Among 10 crystals of space group R3m, one with a maximum zone-centre phonon frequency without LO shift of 360.60 cm⁻¹ to within 10.00 cm⁻¹ is sought. Candidates are calculated one after another, using MACE-MPA-0+D3(BJ) in MACE. Values of bulk modulus for the candidates, as obtained in earlier calculations, are collected below.

\begin{tabular}{lr}
\hline
candidate & bulk modulus (GPa) \\
\hline
ZnAl4As4Se & 83.7 \\
InAgPt3O8 & 119.7 \\
Cd3Hg2SeS4 & 53.9 \\
InSe & 26.6 \\
MgZn3CdTe5 & 47.1 \\
MgZn2CdO4 & 117.0 \\
MgZn3CdO5 & 119.3 \\
Bi2Sb2Te5Se & 37.6 \\
Al5SbAs2P2 & 86.7 \\
Al5Sb2As3 & 73.8 \\
\hline
\end{tabular}

Earlier results show that for crystals of space group R3m the maximum zone-centre phonon frequency without LO shift is mostly higher when the bulk modulus is higher. The choice of candidates follows this trend.

The first candidate is InSe, with a calculated maximum zone-centre phonon frequency without LO shift of 221.74 cm⁻¹. The result is too low. The next candidate therefore has a higher bulk modulus: Cd3Hg2SeS4, at 53.9 GPa, which gives 281.89 cm⁻¹. A straight line through the last two results places the target at a bulk modulus of about 89.6 GPa. Of the remaining candidates, Al5SbAs2P2 comes closest, at 86.7 GPa, and gives 456.72 cm⁻¹. From the last two results, a linear estimate locates the target at a bulk modulus of about 68.7 GPa. Al5Sb2As3, at 73.8 GPa, is the closest candidate left and gives 361.46 cm⁻¹. The value is within the tolerance of the target, so this is the crystal that was looked for, and four runs were needed.